**Adjusting biaxial strain in the (0001) plane to reach a target volume per atom in LiNbS3 (R3c)**

The question is: what biaxial strain in the (0001) plane brings the volume per atom of LiNbS3 (R3c) to 18.4 Å³, to within 0.1 Å³? The calculations use r2SCAN in VASP. Runs can be done at -4.5, -3, -1.5 and 0 %, and at no other setting.

We start at 0 %. The result is 19.4 Å³.
The next run uses -3 % and gives 18.7 Å³. This choice follows from two facts: the value so far is too high, and stretching a crystal usually gives it more volume.
A straight line through the last two runs reaches the target at about -4.3 %. The nearest available setting is -4.5 %, and it gives 18.4 Å³.
This lies within the tolerance around the target, and the search is complete after three runs.